The question here is which of 9 crystals that contain titanium has a formation energy of -0.507 eV/atom, to within 0.040 eV/atom. We calculate the formation energy for one candidate at a time with HSE06 in the unnamed plane-wave code.

We already have the mean nearest-neighbour distances of all the candidates from earlier work:

```
candidate	mean nearest-neighbour distance (Å)
Ti4CN2 (I4/mmm)	2.063
HfTi2C3 (Immm)	2.180
TiAu7Pt (Imm2)	2.742
TiMoSi (Fmmm)	2.532
TiGe (NiAs type)	2.610
ZrHfTiAlN (Amm2)	2.296
Ti7TaC4 (R3m)	2.086
Zr2Ti2SiGe (P4mm)	2.624
Ti3In (P4/mmm)	2.834
```

Earlier results for crystals that contain titanium show that those with a larger mean nearest-neighbour distance mostly have a higher formation energy, which guides the choice.

The first candidate is TiMoSi, and its formation energy comes out as -0.577 eV/atom. Since the value is too low, a crystal with a larger mean nearest-neighbour distance comes next. That is TiGe, at 2.610 Å, and it yields -0.494 eV/atom. The result meets the target of -0.507 eV/atom, so this is the crystal we wanted.